Out of 12 films that contain tin, we look for one with an ionisation energy of 4.28 eV, within 0.20 eV, and compute the ionisation energy one candidate at a time with SCAN in VASP. The geometry comes from another method: we relax each crystal structure with PBE before computing anything else.

Earlier calculations tell us the band gap of all the candidates. Let us write them down.

```
candidate          crystal structure             film  band gap (eV)
BeSnAs2(11-20)                   R3m            8.0 Å            0.5
GeSnO4(010)                     Cmmm            6.6 Å            1.6
Si2Sn(100)                      C2/m  6.2 Å, H-capped            1.3
GeSn2Te2Se(11-20)               P3m1            8.7 Å            0.8
Sn2SeS(100)                   Pmn2_1            8.2 Å            1.1
SnO2(0001)                    P3_221            6.4 Å            1.7
PbSnS2(11-20)                   R-3m            8.4 Å            1.3
SnSiO4(100)                  P-42_1m            9.1 Å            2.3
Sn4PbTe5(110)                 I4/mmm            9.7 Å            0.4
SnPbSe2(100)                  P4/nmm            6.5 Å            0.6
TiSnO4(010)                     Cmmm           10.1 Å            1.9
SnTe(001)                  rock salt           19.2 Å            0.4
```

If we look at earlier results for films that contain tin, a larger band gap mostly comes with a higher ionisation energy. We choose the next candidate with that in mind.

1. First up is SnO2(0001). It comes out at 8.40 eV.
2. The result is above the target, so we go for a smaller band gap. With SnTe(001), at 0.4 eV, we get 4.17 eV.

This crystal meets 4.28 eV, and we need to look no further.